Calculations with optB88-vdW in SIESTA are used to find the thickness of a film with (11-20) faces at which YGa2 (P6/mmm) has a density of states near the Fermi level of 0.83 states/eV per atom, to within 0.01 states/eV per atom. All structures used here had first been relaxed with PBE. At settings other than 6.3, 8.5, 10.6 and 12.7 Å, no runs could be done.

The search begins at 10.6 Å, and the result there is 0.68 states/eV per atom. The value is too low. Since a single run does not show the direction, a second run follows at 6.3 Å, giving 0.83 states/eV per atom. This is within the tolerance, so the search ended after two runs.